## Finding the number of layers that gives SnS2 (CdI2 type) a chosen ionisation energy

The task is to find the number of layers at which SnS2 (CdI2 type) has an ionisation energy of 6.785 eV. A result within 0.004 eV counts. We use PBEsol+D3(BJ) in GPAW 26.7.0. The structures used here were not relaxed with the same method. They had been relaxed with r2SCAN+D3(BJ) first. The answer must come from the settings we can actually run. Those are 1, 2, 3 and 5 layers, and only those.

Our starting point is 5 layers. There the value is 6.697 eV. We started at the extreme setting. The value was too low. So we can only move in one direction, and 2 layers comes next. It gives 6.758 eV.

The last step went the right way, but not far enough. So we go further, to 1 layer. It gives 6.785 eV. This is close enough to the target of 6.785 eV. We stop here.